This report tracks a search among 10 crystals of four elements for a maximum zone-centre phonon frequency without LO shift of 160.48 cm⁻¹ within 20.00 cm⁻¹, using r2SCAN in the unnamed code, one candidate per run.

The volume per atom of each candidate is known from earlier calculations:

```json
[
  {"candidate": "BaCaHf2O6", "structure": "Amm2", "volume per atom (Å³)": 14.18},
  {"candidate": "Y2ScAlO6", "structure": "P-6m2", "volume per atom (Å³)": 12.66},
  {"candidate": "BeCdTeSe", "structure": "Pmm2", "volume per atom (Å³)": 25.43},
  {"candidate": "K2TaVO6", "structure": "Fm-3m", "volume per atom (Å³)": 11.75},
  {"candidate": "ZrTiGe2O6", "structure": "Pmm2", "volume per atom (Å³)": 13.33},
  {"candidate": "Al2In2AsP3", "structure": "Amm2", "volume per atom (Å³)": 23.57},
  {"candidate": "Sc2AlInO6", "structure": "R3", "volume per atom (Å³)": 11.08},
  {"candidate": "In2CuAgTe4", "structure": "I-4", "volume per atom (Å³)": 32.14},
  {"candidate": "Al3CuP2Se2", "structure": "P-4m2", "volume per atom (Å³)": 21.06},
  {"candidate": "Al2In3SbAs4", "structure": "Cm", "volume per atom (Å³)": 27.38}
]
```

For crystals of four elements, earlier results link a larger volume per atom mostly to a lower maximum zone-centre phonon frequency without LO shift. The next candidate is chosen accordingly. The first calculation, for Al3CuP2Se2, gives 454.27 cm⁻¹. Since the value is too high, we pick In2CuAgTe4, whose volume per atom is larger at 32.14 Å³. The result is 170.13 cm⁻¹. With the target, 160.48 cm⁻¹, met, this is the crystal sought. The search ends after two runs.